Using PBEsol in VASP, I searched for the thickness of a film with (010) faces at which ZnCdSe2 (Cm) has a band gap of 1.734 eV, within 0.040 eV. Runs were only possible at 4.1, 6.2, 8.3 and 10.3 Å, so the answer is limited to those points.

A first run at 4.1 Å yields 2.401 eV.

With the first run at the end of the range already too high, the search could only move one way. Running 8.3 Å gave 1.749 eV. That matches 1.734 eV within tolerance, so the search is done.